The question is at which biaxial strain in the (010) plane the in-plane stress of Li5AgCl6 (C2/m) reaches 0.681 GPa, within 0.200 GPa. Calculations with PET-OMAD-S+D3(BJ) in UPET provide the answer. Only the settings -2, -1, +1 and +2 % can be examined, as the runs are restricted to these values.

The first calculation, at −2 %, gives −1.739 GPa.
Because more stretching needs more tensile stress, a result that is too low points to the side of the range where −1 % lies, and the run at that setting gave −0.846 GPa.
From the last two runs, a linear estimate puts the target at roughly +0.7 %. The closest setting that can be used is +1 %, where the value is 0.782 GPa.
That result falls within the tolerance, which brought the search to an end.